Finding the share of Sn replaced by Pb at which SnSe (rock salt) reaches a target volume per atom

To find the share of Sn replaced by Pb at which the volume per atom of SnSe (rock salt) is 27.8 Å³, within 0.1 Å³, I ran a series of calculations with PBE in the unnamed plane-wave code. Bear in mind that the calculations can be set up at 0, 25, 50, 75 and 100 % and at no other settings.

The first run, at 75 %, gave 29.5 Å³. This was above the target, but with only one run I could not tell which direction to take, so I tried 100 % next and got 30.0 Å³. Since the last step made things worse, I went to 50 % on the other side instead, where the result was 29.0 Å³. Since the last step helped but did not go far enough, I pushed on to 25 %, where the result was 28.4 Å³. The last two runs, joined by a straight line, point to about 0 %. I ran the nearest setting available, 0 %, which came out at 27.9 Å³. Since this lies within the tolerance, the search was complete after five runs.

Here are all the runs I just described, in the order I made them:

| share replaced (%) | volume per atom (Å³) |
|---|---|
| 75 | 29.5 |
| 100 | 30.0 |
| 50 | 29.0 |
| 25 | 28.4 |
| 0 | 27.9 |